At which biaxial strain in the (0001) plane does the in-plane stress of BaSrTi2O6 (R3m) come to -7.249 GPa, within a tolerance of 0.700 GPa? Calculations with PET-OMat-S+D3(BJ), carried out in UPET 0.3.1, are used to answer this. Runs were possible at -2, -1, +1 and +2 % only, and the discussion below is confined to these settings.

Beginning at +2 %, the first run returns 5.858 GPa. At +1 %, the calculation gives 3.121 GPa. This setting was selected because the preceding value was too high and because more stretching needs more tensile stress. Linear estimation from the two latest runs suggests a setting of about -2.8 %. The nearest available choice, -2 %, is calculated next and yields -7.224 GPa. The result agrees with the target of -7.249 GPa to within the tolerance, so no further runs are required.